This search asks which biaxial strain in the (0001) plane gives Mo2SeS3 (P3m1) a minimum direct gap of 1.16 eV, with a tolerance of 0.03 eV. The answer comes from a series of calculations with PBE+D3(BJ) in GPAW 26.7.0. Only -3, -1.5, 0, +1.5 and +3 % are available as settings for the runs, and any answer must be chosen from among them.

To get started, we calculate at 0 % and obtain 1.31 eV. So far the result is too high. With only one point we do not know which way the setting should move, so a second run at +3 % follows, giving 0.99 eV.

The last two runs define a straight line that crosses the target at around +1.4 %. At +1.5 %, the closest setting to that, the result is 1.14 eV. The result lies within the tolerance, which means the search is finished. Reaching 1.16 eV took three runs.